At which pressure does the lattice parameter a of RuMo (WC type) come to 2.7560 Å, within a tolerance of 0.0020 Å? This is established through calculations with rev-vdW-DF2 using CP2K. The set of permitted settings comprises 0, 2.5, 5 and 7.5 GPa and nothing beyond these.

The starting point is 5 GPa, which gives 2.7516 Å. The result so far is too low. The relation that pressure usually shortens the lattice parameters determines the side on which the search continues, and the calculation at 0 GPa yields 2.7674 Å. A linear estimate based on the last two results places the target near 3.6 GPa. The run is therefore made at 2.5 GPa, the closest available setting, and yields 2.7595 Å. The search ends without a setting that meets the tolerance. The target of 2.7560 Å falls between the values obtained for 2.5 GPa and 5 GPa, two neighbouring settings, and the nearer result is that of 2.5 GPa, namely 2.7595 Å. Interpolating linearly between them gives an estimate of about 3.6 GPa.